To find which of 8 crystals of space group P1 reaches an effective electron mass of 0.457 mₑ within 0.040 mₑ, the candidates are calculated in turn with SCAN in VASP. The crystal structures used here were relaxed beforehand with r2SCAN. The following table gives the band gap of the candidates, as obtained in earlier calculations.

| candidate | band gap (eV) |
|---|---|
| Cd4HgTe4Se | 0.5 |
| Y2Sc4AlGaN8 | 1.0 |
| Cd4TeSe2S | 0.9 |
| Hf3TiSe8 | 0.5 |
| Si6Ge3Sn3N16 | 3.0 |
| Hf3Si6Ge3N16 | 3.4 |
| ZrHf3O8 | 4.6 |
| Zr3Si6Ge3N16 | 3.2 |

Among crystals of space group P1, a larger band gap has mostly gone with a larger effective electron mass in earlier results. This trend guides the choice of candidates.

For the first candidate, Y2Sc4AlGaN8, the calculation gives 0.330 mₑ. To bring the value up, the next candidate should have a larger band gap. The choice is Si6Ge3Sn3N16, at 3.0 eV, which gives 0.339 mₑ. The last result falls short of the target, so Hf3Si6Ge3N16 is calculated next, with a larger band gap of 3.4 eV. It gives 0.475 mₑ. The search is complete after three runs, because this crystal matches the target within the tolerance.